I want the lattice parameter a of TiVMoN3 (Imm2) to come to 2.906 Å, within 0.001 Å, and I search for the pressure that achieves this with PBEsol calculations in VASP. Keep in mind that the calculations cover just 0, 3, 6 and 9 GPa. Values in between were not computed.

At 6 GPa, the first result is 2.915 Å. With the value too high, I look at what we know: pressure usually shortens the lattice parameters. This points me to 9 GPa, and that run gives 2.907 Å. That is within the tolerance, which ends the search.